Calculations with vdW-DF3-opt1 in Quantum ESPRESSO 7.5 are made one candidate at a time, to find which of 10 crystals of space group P4/mmm has a density of 14.65 g/cm³, within 0.40 g/cm³. The mean atomic mass of every candidate is already known and is listed below.

| candidate | mean atomic mass (u) |
|---|---|
| PtRu | 148.07 |
| CuPd2Sn | 98.77 |
| Al2CuRu3 | 70.12 |
| MgScNO | 24.82 |
| Al2Ni3Cu | 48.93 |
| Nb5Mo3 | 94.05 |
| Al2CuRh3 | 71.04 |
| Mg2TeSe | 63.80 |
| Ti3In | 64.61 |
| Nb3In | 98.38 |

For crystals of space group P4/mmm, earlier calculations suggest that the density is mostly higher when the mean atomic mass is higher. The choice of candidates follows that trend.

A calculation for Mg2TeSe opens the search and yields 4.59 g/cm³.

Below the target, then. Next in line is PtRu, chosen for its higher mean atomic mass of 148.07 u, and it gives 17.20 g/cm³.

Since the value is above the target, CuPd2Sn follows, its mean atomic mass of 98.77 u being lower. It returns 10.74 g/cm³.

After three runs, the search ends without a match. Judging by the results so far and the rule that steered the search, the crystal being sought should have a mean atomic mass between 98.77 u and 148.07 u, yet none of the untried candidates falls in that range. The nearest result came from PtRu, at 17.20 g/cm³.